### Which biaxial strain in its plane gives Sb2Te3 (single layer) the wanted electron affinity

At which biaxial strain in its plane does Sb2Te3 (single layer) reach an electron affinity of 4.490 eV, to within 0.030 eV? This is settled by PBE calculations run in the unnamed plane-wave code. Only -2, -1, 0, +1 and +2 % are available as settings for the runs.

Starting point 0 % yields 4.342 eV. Below target so far. To find out which way to go, the next run is at +2 % and gives 4.626 eV. Drawing a straight line through the two latest results puts the target at about +1.0 %, so +1 % is used as the nearest available setting. Result: 4.480 eV. This meets the tolerance. Search finished.